This search covers 14 crystals of four elements. The goal is a band gap of 3.531 eV, within 0.100 eV. Each candidate is calculated in turn with AM05 in Quantum ESPRESSO 7.5. The structures used here come from an earlier relaxation with LDA. Each candidate has a known mean atomic mass. These values are listed here.

```
candidate           mean atomic mass (u)
Sr2TaSnO6 (P4/mmm)                 57.09
AlGa4As3P2 (R3m)                   59.26
RbKH4N2 (Pm)                       19.58
La2AlRuO6 (Fm-3m)                  50.19
Cs2NaFeF6 (Fm-3m)                  45.86
MgZn4SeS4 (R3m)                    49.30
TiZnWO6 (Cm)                       43.68
Li2TaSbO6 (R3)                     41.26
TaNbMo2C2 (P3m1)                   81.63
Li2TaNbO6 (R3)                     38.37
Cs2MgSbI (Cc)                     107.76
Hf2TiNb3N6 (P3m1)                  63.97
Cs2NaAlF6 (Fm-3m)                  42.98
In3SbAsP (Imm2)                    95.35
```

The choice of candidate relies on earlier results for crystals of four elements. In those results, the band gap is mostly smaller where the mean atomic mass is higher.

1. First, MgZn4SeS4 is calculated. It gives 1.760 eV.
2. The result is below the target. The next candidate should have a lower mean atomic mass. That is Li2TaNbO6, at 38.37 u, which gives 3.545 eV.

The result is within the tolerance of the target. This crystal is the answer, found after two runs.